Search over thickness of a film with (100) faces for a prescribed mean nearest-neighbour distance of VO2 (P4_2/mnm)

The question addressed here is which thickness of a film with (100) faces gives VO2 (P4_2/mnm) a mean nearest-neighbour distance of 1.8600 Å, with a tolerance of 0.0030 Å. The answer is obtained from PBE calculations in VASP 6.6.1. The set of admissible settings is restricted to 4.6, 6.9, 9.2 and 11.5 Å.

At 9.2 Å, the starting point, the calculation returns 1.8430 Å. The result lies below the target. To establish which way the value moves, a further run is made at 6.9 Å. It yields 1.8417 Å. The previous step increased the distance to the target, so the search continues on the other side at 11.5 Å, with the result 1.8587 Å. The deviation from 1.8600 Å is within the tolerance. The search is therefore complete after three runs.